## Screening films with (11-20) faces for a target ionisation energy

Among 9 films with (11-20) faces, we look for an ionisation energy of 5.7 eV, allowing 0.1 eV. Candidates are calculated one after another with r2SCAN+D4 in the unnamed code. The crystal structures were relaxed beforehand with PBEsol.

We start from the band gap of the candidates, as found in earlier calculations.

| candidate | crystal structure | film | band gap (eV) |
|---|---|---|---|
| GaInSb2(11-20) | R3m | 8.9 Å | 0.881 |
| In2AsP(11-20) | R3m | 4.2 Å | 1.917 |
| Zn2Hg3Te4Se(11-20) | R3m | 8.8 Å | 1.347 |
| GaIn3N4(11-20) | R3m | 8.6 Å | 0.685 |
| InF3(11-20) | R-3c | 10.8 Å | 3.746 |
| Al2GaAs3(11-20) | P3m1 | 4.0 Å | 2.082 |
| ZnHgSeS(11-20) | P3m1 | 10.1 Å | 1.407 |
| Al2O3(11-20) | R-3 | 7.2 Å | 4.278 |
| Na3I2Br(11-20) | P-6m2 | 6.5 Å | 4.228 |

Among films with (11-20) faces, a larger band gap has mostly gone with a higher ionisation energy in earlier results. We use this to pick candidates.

We start with Zn2Hg3Te4Se(11-20), which gives 5.3 eV.

The value is too low, and In2AsP(11-20), having a larger band gap of 1.917 eV, is therefore examined. It gives 5.4 eV.

By a linear estimate the target lies at a band gap of about 3.627 eV. InF3(11-20) (3.746 eV) is the nearest candidate left and gives 10.1 eV.

Drawing a straight line through the latest two results gives a band gap of about 2.034 eV. We calculate Al2GaAs3(11-20) (2.082 eV) and obtain 5.7 eV.

The target is met by Al2GaAs3(11-20), with 5.7 eV, after four runs.